Given 13 films that contain selenium, we look for one whose surface energy equals 0.22 J/m² within 0.03 J/m², calculating candidates one by one with PBE in the unnamed plane-wave code. The mean nearest-neighbour distance of each candidate is known from earlier calculations and is listed below.

```
candidate           crystal structure    film  mean nearest-neighbour distance (Å)
SnPb3Te3Se(110)                P4/mmm   6.4 Å                               2.9675
SnSe2(110)                      I-42d  13.4 Å                               2.5239
La4Se3N2(100)                    Pnnm  10.8 Å                               2.5854
CdHgTeSe(11-20)                  P3m1   4.6 Å                               2.6487
SnPb4Te2Se3(11-20)                R3m   8.9 Å                               2.9222
Cd5Te4Se(11-20)                   R3m   6.9 Å                               2.7622
ZnCd3Se2S2(010)                    Cm   6.3 Å                               2.4552
LuYSe2F2(11-20)                  R-3m   6.1 Å                               2.4560
Pb2SeS(110)                      P4mm  18.4 Å                               2.8366
In2TeSe(110)                   P4/mmm   6.1 Å                               2.9209
K2CdSiSe4(100)                    I-4   7.5 Å                               2.5829
GeSnTeSe(11-20)                   R3m  10.6 Å                               2.7034
AlCuSe2(110)                    I-42d  10.0 Å                               2.3838
```

Earlier results for films that contain selenium show that those with a larger mean nearest-neighbour distance mostly have a lower surface energy. This guides the choice of the next candidate.

The first run concerns LuYSe2F2(11-20) and gives 0.72 J/m².

This result is too high. A crystal with a larger mean nearest-neighbour distance is tried next. That is In2TeSe(110), with a mean nearest-neighbour distance of 2.9209 Å. It gives 0.09 J/m².

From the last two results, a linear estimate gives a mean nearest-neighbour distance of roughly 2.8250 Å. Among the candidates left, Pb2SeS(110) is nearest with 2.8366 Å. The result is 0.17 J/m².

A straight line through the last two results puts the target at a mean nearest-neighbour distance of about 2.7839 Å. Of the remaining candidates, Cd5Te4Se(11-20) comes nearest (2.7622 Å). It gives 0.22 J/m².

At 0.22 J/m², Cd5Te4Se(11-20) fulfils the condition, and the search is complete after four runs.